Worked exercise: searching films that contain arsenic for a given electron affinity

Which of 9 films that contain arsenic has an electron affinity of 4.0 eV, within 0.1 eV? The electron affinity is calculated with LDA in Quantum ESPRESSO, one candidate at a time. These calculations start from structures that had already been relaxed with PBE. From earlier calculations we already know the band gap of every candidate. These values are collected in the following table.

```
candidate         crystal structure                    film  band gap (eV)
In2SbAs(110)                      –  9 Å, Sb at the surface           0.44
InAs(110)                         –  9 Å, As at the surface           0.66
GaInAsP(11-20)                  R3m                   8.3 Å           1.05
Al4SbAsP2(11-20)                R3m                  10.1 Å           0.44
AlAs(10-10)                wurtzite                  10.5 Å           1.49
In3As2P(11-20)                 P3m1                   8.6 Å           0.80
AlGaInAs3(11-20)               P3m1                  10.4 Å           0.84
LiBeAs(100)                  P4/nmm                   7.5 Å           1.26
Ge15As2N18(0001)                  –  8 Å, As at the surface           0.84
```

For films that contain arsenic, earlier results suggest that the electron affinity tends to be smaller when the band gap is larger. We let this guide the search.

1. A calculation for Ge15As2N18(0001) comes first and yields 4.9 eV.
2. Too high. We therefore choose AlAs(10-10), whose band gap is larger (1.49 eV), and find 4.0 eV.

Since this crystal meets the target, the search is finished after two runs.